Locating the pressure that sets the lattice parameter c of RbInS2 (I-42d)

The question was at which pressure the lattice parameter c of RbInS2 (I-42d) comes to 7.67 Å, within 0.05 Å. We answered it with PBEsol calculations in VASP. The calculations are limited to 0, 1.5, 3 and 4.5 GPa.

The starting point was 3 GPa, which gave 7.93 Å.

So far the result is too high. It is known that pressure usually shortens the lattice parameters. The search therefore moves to 4.5 GPa. There the value is 7.69 Å. This lies within the tolerance of the target value. No further runs are needed.